The target is a density of 2.7 g/cm³, within 0.2 g/cm³, among 11 crystals of space group P4_2/mnm that contain oxygen. Each candidate is calculated in turn with PBE, using VASP 6.6.1.

Each candidate's mean atomic mass, known beforehand, is given in the following table.

| candidate | mean atomic mass (u) |
|---|---|
| SiO2 | 20 |
| NiO | 37 |
| ZnO | 41 |
| SrLi4B2O6 | 18 |
| MgBi2O6 | 60 |
| TiO2 | 27 |
| TaO2 | 71 |
| Li3AgO3 | 25 |
| CrO2 | 28 |
| MgTa2O6 | 54 |
| HfO2 | 70 |

The choice is guided by earlier results for crystals of space group P4_2/mnm that contain oxygen: those with a higher mean atomic mass mostly have a higher density.

For MgTa2O6, the first candidate, the calculation gives 7.6 g/cm³. With the result too high, SrLi4B2O6 is chosen for its lower mean atomic mass of 18 u. It returns 2.7 g/cm³. This is the crystal the search was looking for, found after two runs.